Which of 9 crystals that contain indium has a volume per atom of 13.92 Å³, within 0.40 Å³? This was determined by calculating the volume per atom of one candidate at a time in VASP with PBE+U. Values of mean atomic mass are known in advance for all candidates and are shown below.

```
candidate	mean atomic mass (u)
CrInF5 (Cmcm)	37.40
Ti3MnIn2O9 (C2/m)	38.14
LiV2InO7 (C2)	30.51
Eu3In4Ge (I4/mcm)	123.47
HfInNiF7 (Cmcm)	48.50
SrInFeF7 (C2/c)	39.13
Cr2InMo4O17 (P-3m1)	36.44
Li5EuIn (Pnma)	43.07
Li4In3FeO8 (C2/m)	34.75
```

Previous results on crystals that contain indium were used as a guide. For these, a higher mean atomic mass has mostly been accompanied by a larger volume per atom.

The first candidate is Li5EuIn, for which a volume per atom of 22.57 Å³ is obtained. To bring the result down, LiV2InO7 was tried, having a lower mean atomic mass of 30.51 u. It gives 13.91 Å³. This is therefore the crystal that was being looked for, with the target of 13.92 Å³ met within tolerance.